The mean nearest-neighbour distance of crystals that contain palladium: a targeted search

Which of 9 crystals that contain palladium has a mean nearest-neighbour distance of 2.6822 Å, within 0.0100 Å? We answer this by calculating one candidate at a time with PET-OMat-S in UPET 0.3.1.

The following table gives the known mean atomic mass of the candidates.

| candidate | structure | mean atomic mass (u) |
|---|---|---|
| CaPd5 | P6/mmm | 95 |
| MnFe2Pd3 | P4/mmm | 81 |
| Fe3Ag4Pd3Pt2 | P2/m | 109 |
| PdPt2Mo3Si3 | P3m1 | 97 |
| AgAuPdSn | P3m1 | 132 |
| Co6NiPd | Pmm2 | 65 |
| CoPdSi2 | Pmc2_1 | 55 |
| Cs2PdI6 | I4/mmm | 126 |
| CaPd2Ge2 | I4/mmm | 80 |

Among crystals that contain palladium, a higher mean atomic mass mostly goes with a larger mean nearest-neighbour distance, as earlier results show. We use this to choose which candidate to calculate.

For AgAuPdSn, the first candidate, the mean nearest-neighbour distance is 2.7597 Å. The value exceeds the target. A candidate with a lower mean atomic mass is Cs2PdI6 (126 u), and its result is 3.0117 Å. Contrary to the rule of thumb, Cs2PdI6 took us further from the target. The mean atomic mass evidently does not decide everything, and the search goes on. Since we are above the target, we move to a lower mean atomic mass. MnFe2Pd3, at 81 u, gives 2.6873 Å. This value matches the target of 2.6822 Å, so the crystal is the one sought, and we stop here.